## Finding a wanted effective hole mass among crystals of three elements

Here the question is which of 11 crystals of three elements has an effective hole mass of 2.2 mₑ, within 0.1 mₑ. To answer it, I calculate the effective hole mass with WC in ABINIT 10.8.3, one crystal at a time. For the structures themselves I relied on a prior relaxation with r2SCAN.

The table shows the minimum direct gap of the candidates, taken from earlier calculations.

```json
[
  {"candidate": "YTaO4", "structure": "P-4m2", "minimum direct gap (eV)": 2.79},
  {"candidate": "CsLi3S2", "structure": "P-3m1", "minimum direct gap (eV)": 2.82},
  {"candidate": "HfSnO3", "structure": "cubic perovskite", "minimum direct gap (eV)": 1.72},
  {"candidate": "MgZn3O4", "structure": "P3m1", "minimum direct gap (eV)": 1.11},
  {"candidate": "Ga2BP3", "structure": "Imm2", "minimum direct gap (eV)": 1.11},
  {"candidate": "Si3SnO8", "structure": "C2/m", "minimum direct gap (eV)": 3.39},
  {"candidate": "KPbCl3", "structure": "cubic perovskite", "minimum direct gap (eV)": 1.95},
  {"candidate": "CsCu3S2", "structure": "P-3m1", "minimum direct gap (eV)": 1.67},
  {"candidate": "HfSiO4", "structure": "P-42_1m", "minimum direct gap (eV)": 3.07},
  {"candidate": "CsAu3S2", "structure": "P-3m1", "minimum direct gap (eV)": 2.18},
  {"candidate": "ScInN2", "structure": "Pmn2_1", "minimum direct gap (eV)": 1.57}
]
```

For crystals of three elements, earlier results suggest that the effective hole mass is mostly larger where the minimum direct gap is larger. I let this guide the search.

For Ga2BP3, the first crystal I calculate, the result is 0.2 mₑ.

The result lies below the target. Next I take HfSiO4, with a larger minimum direct gap of 3.07 eV, and obtain 2.1 mₑ.

So this is the crystal the search was after, and I stop here.